This section searches 11 crystals of space group I-42d for a crystal with an effective electron mass of 0.526 mₑ, to within 0.030 mₑ. Each candidate in turn is calculated in GPAW 26.7.0 with TASK. Geometries were taken from an earlier relaxation with HSE06.

For every candidate the band gap is already known from earlier calculations. The table below collects these values.

| candidate | band gap (eV) |
|---|---|
| GaCuTe2 | 1.081 |
| GaCuSe2 | 1.014 |
| CdSiP2 | 2.112 |
| GaAuS2 | 0.950 |
| AlCuSe2 | 2.239 |
| SnS2 | 3.244 |
| MgPbP2 | 1.318 |
| ScAgS2 | 2.611 |
| GeSe2 | 2.607 |
| AlAuSe2 | 1.300 |
| SnSe2 | 2.547 |

In the search that follows, one guide is the trend seen earlier for crystals of space group I-42d: where the band gap is larger, the effective electron mass is mostly larger as well.

The search starts with GeSe2. Its effective electron mass is 0.799 mₑ.

Being too high, the value points to a smaller band gap. Accordingly, CdSiP2 (2.112 eV) is calculated next, giving 0.348 mₑ.

According to a straight line through the two most recent results, the target corresponds to a band gap of about 2.307 eV. Of the crystals not yet calculated, AlCuSe2, with 2.239 eV, lies nearest, and it gives 0.191 mₑ.

The result for AlCuSe2 moved away from the target, against the rule of thumb, so the band gap is evidently not all that counts. The search therefore continues. With the last value too low, SnSe2 is taken next, as its band gap (2.547 eV) is larger. The calculation yields 0.523 mₑ.

That matches the target of 0.526 mₑ within the tolerance, so this is the crystal that was looked for.